### Dependence of the lattice parameter a of Ga2PbO4 (Ama2) on share of Ga replaced by Al

This experiment determines, with SevenNet-l3i5 in SevenNet, the share of Ga replaced by Al at which Ga2PbO4 (Ama2) has a lattice parameter a within 0.01 Å of 8.65 Å. No setting other than 0, 25, 50, 75 and 100 % can be used in the runs.

Run 1, at 75 %, gives 8.61 Å. Below target, direction unknown. Second run at 100 %: 8.58 Å. A straight line through the last two runs reaches the target at about 42 %. The nearest available setting is 50 %, which gives 8.65 Å. With this result inside the tolerance, the search is concluded.